Which of 8 crystals of two elements has an effective hole mass of 1.0 mₑ, within 0.1 mₑ? To answer this, the effective hole mass of one candidate after another is calculated with PBEsol in SIESTA.

Previous calculations supply the band gap of all candidates, as shown in the table below.

```
candidate             band gap (eV)
Li2Se (antifluorite)           3.14
Mg3As2 (Pn-3m)                 0.53
SnC (P6_3mc)                   0.97
PtN2 (Pa-3)                    1.62
NaN3 (R-3m)                    3.79
Ta3N5 (Imm2)                   1.32
GeC (wurtzite)                 2.31
Al2S3 (Cc)                     2.78
```

The search is guided by a trend seen in earlier results for crystals of two elements, where a larger band gap mostly comes with a larger effective hole mass.

For NaN3, the first candidate, the result is 2.2 mₑ.

As the result exceeds the target, we turn to a crystal with a smaller band gap, namely SnC (0.97 eV), which yields 0.2 mₑ.

Joining the last two results with a straight line points to a band gap of about 2.10 eV. Among those still untried, GeC (2.31 eV) is nearest, and its result is 0.5 mₑ.

The result lies below the target, so the next choice is Li2Se, with a larger band gap of 3.14 eV. This gives 0.6 mₑ.

After four runs, the search ends without a match. The results so far, taken together with the rule that guided the search, indicate that the wanted crystal should have a band gap between 3.14 eV and 3.79 eV. None of the untried candidates falls in that range, however. The closest result was that of Li2Se, at 0.6 mₑ.